We now use the unnamed code and r2SCAN to find out at what share of O replaced by P the lattice parameter c of SrSnO3 (Imma) comes to 6.177 Å, allowing a tolerance of 0.020 Å. We are limited to a fixed set of settings here, namely 0, 2.78, 4.17 and 16.67 %, so no other values can be chosen.

At 0 %, the first run comes out at 5.763 Å. As the first run was made at an end of the range and fell short, there is just one direction left to explore. Trying 2.78 % gives 5.820 Å.

A straight line through the last two runs reaches the target at about 20.2 %. The nearest setting available is 16.67 %, which gives 6.165 Å. That is close enough to the target of 6.177 Å, and we can stop.

The runs discussed above are collected in the table below, in the order in which they were carried out.

| share replaced (%) | c (Å) |
|---|---|
| 0 | 5.763 |
| 2.78 | 5.820 |
| 16.67 | 6.165 |